The goal is a mean nearest-neighbour distance of 2.8027 Å for Cs2TeCl6 (Fm-3m), within 0.0004 Å. We change the biaxial strain in the (001) plane and calculate the mean nearest-neighbour distance with PBEsol, using the unnamed code. You can run the calculation at -2, -1, 0, +1 and +2 %, but at no other setting.

First we calculate at 0 %. This gives 2.8005 Å.

The current value is too low. Because stretching a crystal usually moves its atoms apart, the next setting is +2 %. This run gives 2.8024 Å. That meets the target of 2.8027 Å. No more runs are needed.